Screening crystals that contain silicon for a target volume per atom

This search looks for a volume per atom of 28.6 Å³, within 0.7 Å³, among 12 crystals that contain silicon. Each candidate is calculated in turn, using GFN1-xTB in tblite. The mean atomic mass is already known for each candidate:

```
candidate,structure,mean atomic mass (u)
HfSi4C5,Imm2,35.1
Si2Sn3,Cm,82.5
NiSi,zinc blende,43.4
Si5Sn3,Pm,62.1
Si4Ge6SnPb,P1,72.8
Si6Sn,R3m,41.0
Si9Ge5,C2,44.0
Co2Si,P6_3/mmc,48.7
SiGeSn2,P2/m,84.5
Si5Sn7,P3m1,80.9
Si4GePbN8,I-4,36.0
SiGe3,R3m,61.5
```

For crystals that contain silicon, earlier results link the two properties. Those with a higher mean atomic mass mostly have a larger volume per atom. The next candidate is chosen on this basis. First we calculate HfSi4C5. The volume per atom is 12.2 Å³. The result is below the target. Next is Si5Sn7, whose mean atomic mass is higher, at 80.9 u. It gives 28.2 Å³. This crystal meets the target of 28.6 Å³. The search ends here.